The task is to find the biaxial strain in the (001) plane at which ZnCd3Se2S2 (Pm) has a mean nearest-neighbour distance of 2.4437 Å, to within 0.0020 Å. Calculations with PBEsol, run in VASP, are used for this. The setting can take only the values -2.4, -1.2, 0, +1.2 and +2.4 %, and each run uses one of these.

The search starts at 0 %. The result there is 2.4548 Å.

The current value is too high, and stretching a crystal usually moves its atoms apart. Accordingly, -2.4 % is chosen next. It gives 2.4349 Å.

A linear estimate gives about -1.3 %. The next run uses the nearest available setting, -1.2 %, and yields 2.4445 Å.

Since this value is within the tolerance, no further run is needed. In total, the search took three runs.